We searched for the strain along [001] under uniaxial stress that brings the volume per atom of TaAgW3 (Cm) to 16.297 Å³ within 0.010 Å³, calculating each setting with PET-OMAD-S in UPET. The available runs are restricted to -2, -1, 0, +1 and +2 %, and intermediate settings were not computed.

The first run, at +1 %, gives 16.231 Å³. The value so far is too low, and since stretching a crystal usually gives it more volume, the next run moved to +2 %, which gave 16.297 Å³. That is close enough to the target, 16.297 Å³, and the search stops here after two runs.